# Crystals of space group Pmn2_1: screening by minimum optical phonon frequency

Which of these 9 crystals of space group Pmn2_1 reaches a minimum optical phonon frequency of 16 cm⁻¹ within 3 cm⁻¹? Running them in turn with r2SCAN in the unnamed code. Bulk modulus of the candidates, from earlier calculations:

| candidate | bulk modulus (GPa) |
|---|---|
| WMoC | 329 |
| Ga2AsP | 80 |
| CsRbPb2I6 | 13 |
| ZrTiN | 194 |
| FePI | 88 |
| NbWC | 297 |
| HfTiN | 202 |
| VWC | 303 |
| GaAlN2 | 204 |

For crystals of space group Pmn2_1, a higher bulk modulus mostly goes with a higher minimum optical phonon frequency. That is from earlier results. We use it to pick the next candidate.

Run 1 is VWC. Its minimum optical phonon frequency comes out at 135 cm⁻¹. The value is too high. With a lower bulk modulus of 13 GPa, CsRbPb2I6 is next and gives 17 cm⁻¹. This is the crystal we were looking for. The search ends.